The exercise asked at which biaxial strain in the (0001) plane the density of Ta4NbC5 (R-3m) reached 13.13 g/cm³, within 0.01 g/cm³. Calculations with PBE in VASP 6.6.1 were used to answer it. Calculations were limited to the settings -1.5, -1, -0.5 and 0 %.

Starting at 0 %, we found 12.96 g/cm³. At this stage the value was too low. It is known that stretching a crystal usually lowers its density. The search therefore continued with −1 %, and the result was 13.12 g/cm³. The result was close enough to 13.13 g/cm³, within the tolerance, and the search stopped here.